Volume per atom of Ti2TaNbN4 (P2/m) as a function of pressure

Calculations with vdW-DF-cx in SIESTA are used to find a suitable pressure for Ti2TaNbN4 (P2/m). The target is a volume per atom of 9.80 Å³. The tolerance is 0.02 Å³. Calculations are restricted to the settings 0, 4, 8 and 12 GPa.

The first run is at 0 GPa. It gives 10.05 Å³. The value so far is too high. Since pressure lowers the volume per atom, the next setting is taken from the side this points to. That setting is 4 GPa. It gives 9.93 Å³. The last two results define a straight line. This line meets the target at about 8.3 GPa. The next run uses the nearest setting, 8 GPa, and gives 9.81 Å³. The result is close enough to the target. The search finishes after three runs.

The table below lists all runs described above, in the order in which they were made.

| pressure (GPa) | volume per atom (Å³) |
|---|---|
| 0 | 10.05 |
| 4 | 9.93 |
| 8 | 9.81 |